We searched 10 bromine-doped crystals that contain selenium for one with a substitution energy of 0.598 eV, within 0.070 eV, calculating the substitution energy of each candidate in turn with PET-OMat-S in UPET. We started from the distance to the site's neighbours of the candidates, which earlier calculations had already provided, as given below.

| candidate | crystal structure | defect | mean distance to neighbours (Å) |
|---|---|---|---|
| W3Se5S | – | Br-doped, sheet, cell of 36 atoms | 2.6254 |
| Ag3SeNO3 | R3c | Br-doped, cell of 32 atoms | 1.9104 |
| NaPt2Se3 | P6_3mc | Br-doped, cell of 24 atoms | 2.6680 |
| MgHgSe2 | R3m | Br-doped, cell of 28 atoms | 2.9659 |
| Ta4SeS | – | Br-doped, sheet, cell of 24 atoms | 3.2267 |
| Mn2SeS | R-3m | Br-doped, cell of 28 atoms | 2.8335 |
| Ga2HgSe4 | I-4 | Br-doped, cell of 35 atoms | 2.8141 |
| Cd5Te2SeS2 | R3m | Br-doped, cell of 30 atoms | 2.9690 |
| SnPbTeSe | R3m | Br-doped, cell of 28 atoms | 3.3247 |
| ScSe | I4/mmm | Br-doped, −1.6% biaxial strain in the (001) plane, cell of 32 atoms | 2.9112 |

We used a trend seen in earlier results for bromine-doped crystals that contain selenium: a larger distance to the site's neighbours mostly went with a lower substitution energy.

The first candidate was Br-doped Mn2SeS, whose substitution energy came out at 0.181 eV. The value fell short of the target, so the search turned to a crystal with a smaller distance to the site's neighbours, Br-doped NaPt2Se3 at 2.6680 Å. The result was 0.562 eV. This was the crystal in question, found after two runs.